The band gap of crystals of two elements: a screening study

Among 13 crystals of two elements, a crystal with a band gap of 2.3 eV, within 0.1 eV, is sought. Each candidate is calculated in turn with PBE+D3 using GPAW.

The table below gives the known mean atomic mass of each candidate.

```
candidate    structure  mean atomic mass (u)
CeO2          fluorite                    57
AuBr       zinc blende                   138
InS                R3m                    73
InS          rock salt                    73
Bi2Se3            R-3m                   131
InSe         rock salt                    97
ZnS           wurtzite                    49
Cu2O              R-3m                    48
GaAs       zinc blende                    72
AlSb          wurtzite                    74
GaTe            P6_3mc                    99
MgO          rock salt                    20
Ag2O             Pn-3m                    77
```

Among crystals of two elements, those with a higher mean atomic mass have mostly had a smaller band gap in earlier results, and the search uses this as a guide. Candidate 1 is GaTe, and the result is 0.3 eV. The value lies below the target, so ZnS, whose mean atomic mass is lower at 49 u, is calculated next. It gives 2.2 eV. This lies inside the tolerance, which identifies this crystal as the one sought.